Calculations with r2SCAN in VASP are used to locate the biaxial strain in the (0001) plane at which the minimum direct gap of SiO2 (P3_121) reaches 6.45 eV to within 0.01 eV. All structures used here were relaxed beforehand with PBE. Runs are limited to -0.75, 0, +0.75 and +1.5 %, and no intermediate settings are available.

The initial calculation at +0.75 % yields 6.48 eV. Because this is above the target and one run cannot show the trend, a second run at −0.75 % is needed. It yields 6.54 eV. The last two results define a straight line that meets the target at about +1.50 %. At +1.5 %, the nearest setting available, the value is 6.45 eV. The target value is thus reached within the tolerance, and the search ends at this point.

For reference, every run discussed so far is summarised below, in the order in which it was made.

```
strain (%)  minimum direct gap (eV)
0.75                           6.48
−0.75                          6.54
1.5                            6.45
```